Matching a required lattice parameter b of NiPtSi2 (Pmn2_1) through the pressure

The question was at which pressure NiPtSi2 (Pmn2_1) would have a lattice parameter b of 5.288 Å, to within 0.005 Å. Calculations with PBEsol in Quantum ESPRESSO were used to answer it. Runs were possible only at the settings 0, 3, 6, 9 and 12 GPa, so the calculations were limited to these values.

I started at 0 GPa, which gave 5.339 Å. At this point the value was too high. From physics, pressure usually shortens the lattice parameters. Following this, 6 GPa was run next and gave 5.288 Å. This result was close enough to the target of 5.288 Å, and the search was stopped after two runs.